## Picking out one of the crystals of space group P4/mmm by its density

The question is which of 13 crystals of space group P4/mmm reaches a density of 11.237 g/cm³, give or take 0.300 g/cm³. Each candidate gets its own PBE calculation in VASP. We already have the mean atomic mass for every candidate, listed below.

```
candidate      mean atomic mass (u)
BaSr2Hf4PbO12                    71
LaGa2BiO6                        58
SbBrO2                           58
Mg2SeS                           40
Ba2TiVO6                         47
CuRu3                            92
HfTi3                            81
Co2PdPt                         105
CaCoO2                           33
NdTiSO2                          51
Al5CuWMo                         60
K2PtBr4                          85
Sr2HfNbO6                        54
```

So to pick the next candidate, we lean on what earlier results show for crystals of space group P4/mmm: those with a higher mean atomic mass mostly have a higher density.

We start with Co2PdPt, and its density comes out at 12.984 g/cm³.

Since the result is above the target, we pick CuRu3 with its lower mean atomic mass of 92 u. That gives 11.361 g/cm³.

This one meets the target of 11.237 g/cm³ within the tolerance, which makes it the crystal we were after.